The task is to find the pressure at which VPbN2 (R-3m) has a Fermi velocity of 4.17 ×10⁵ m/s. A deviation of 0.03 ×10⁵ m/s is allowed. Each run uses RPBE in SIESTA. These calculations start from structures relaxed with PBEsol. The calculations can be done only at 0, 4, 8 and 12 GPa.

The first setting tried is 0 GPa. It yields 4.67 ×10⁵ m/s. The first run sits at one end of the available settings. Its value is too high. Settings on one side remain to be tried. Next comes 8 GPa, with a result of 4.27 ×10⁵ m/s.

The last step went the right way but not far enough. So we go further, to 12 GPa. It gives 4.17 ×10⁵ m/s. The tolerance is met. The search took three runs in total.